We want the share of Al replaced by In that brings the volume per atom of AlBN2 (P3m1) to 8.644 Å³, allowing 0.100 Å³ either way. Calculations with LDA in GPAW 26.7.0 settle this. The workflow supports runs at 0, 33.3, 66.7 and 100 % and at no other settings.

To begin with, we calculate at 66.7 % and get 9.344 Å³. We are above the target but do not yet know which way to go, so we also run at 0 %. That gives 8.046 Å³. From a straight line through the two latest points, the target should lie near 31 %. At 33.3 %, the nearest available setting, we get 8.669 Å³. This is close enough to the target of 8.644 Å³, and the search ends after three runs.